Let us ask at what biaxial strain in the (0001) plane the in-plane stress of Al4TeSe2S (P3m1) equals -0.883 GPa, allowing a tolerance of 0.200 GPa. The answer comes from calculations with LDA, made in CP2K. We are restricted to the settings -1.5, -0.75, +0.75 and +1.5 %, since these are the only ones for which calculations can be run.

The first run, at -1.5 %, gives -1.818 GPa. The value so far is too low. Since more stretching needs more tensile stress, the next setting lies on the side that corrects this, and it is -0.75 %. It gives -0.877 GPa. That is within the tolerance, and the search stops here.